Selecting from crystals that contain cobalt by density

Problem: which of the 14 crystals that contain cobalt has a density of 4.946 g/cm³, to within 0.300 g/cm³? The density is calculated with PBEsol in VASP 6.6.1, one candidate at a time. The table gives the known mean atomic mass of each candidate.

| candidate | structure | mean atomic mass (u) |
|---|---|---|
| CoCuRu | P3m1 | 75 |
| MgZnCo4O8 | F-43m | 32 |
| Co3Cu3Bi2 | Amm2 | 98 |
| Co2CuPtO4 | P2/c | 55 |
| FeCo2WP2 | Pmn2_1 | 70 |
| Ga2Fe4Co | R-3m | 60 |
| Co2CuRu | C2/m | 71 |
| CoPt7 | Fm-3m | 178 |
| CoNiS3 | R-3 | 43 |
| Co3SnC | Pm-3m | 62 |
| Fe4CoNiPt2 | Pmmm | 91 |
| ZnCo2Ge | Heusler | 64 |
| BaLi9Co2 | P6/mmm | 26 |
| Al3CoNi2 | P-3m1 | 43 |

In earlier results for crystals that contain cobalt, the mean atomic mass and density mostly rise together, a higher mean atomic mass going with a higher density. This shapes the choice.

1. Starting with CoPt7, the calculated density is 20.277 g/cm³.
2. Above target, so the next candidate has a lower mean atomic mass. This is CoNiS3, at 43 u, giving 5.117 g/cm³.

That is close enough to the target, so this crystal is the answer.